This section identifies which of 11 crystals that contain lanthanum has an elastic constant C12 of 42.12 GPa, within 4.00 GPa. We calculated candidates one by one with MACE-MPA-0 in MACE.

Earlier calculations provide the formation energy for all candidates. The table lists them.

| candidate | formation energy (eV/atom) |
|---|---|
| KLaTi2O6 (P4/mmm) | -3.20 |
| LaRuBi2O6 (R3) | -1.72 |
| La2ScGaO6 (R-3) | -3.25 |
| LaNbAlPbO6 (F-43m) | -2.69 |
| La2LuAlO6 (R3) | -3.42 |
| La4Y2O9 (R3) | -3.60 |
| LaGdGe2Sn2 (I-4m2) | -0.51 |
| RbLaAu4O8 (I-4) | -1.08 |
| LaAgBiSb (P4/nmm) | -0.71 |
| LaCu3S3 (R-3) | -0.89 |
| La2AlBiO6 (R-3) | -2.84 |

Among crystals that contain lanthanum, a higher formation energy mostly goes with a lower elastic constant C12, according to earlier results. This trend guided the search.

The first calculation, for La2AlBiO6, gives 116.63 GPa.

To lower the result, we chose LaCu3S3, whose formation energy is higher (-0.89 eV/atom). This gives 39.42 GPa.

The target is met by LaCu3S3, at 39.42 GPa.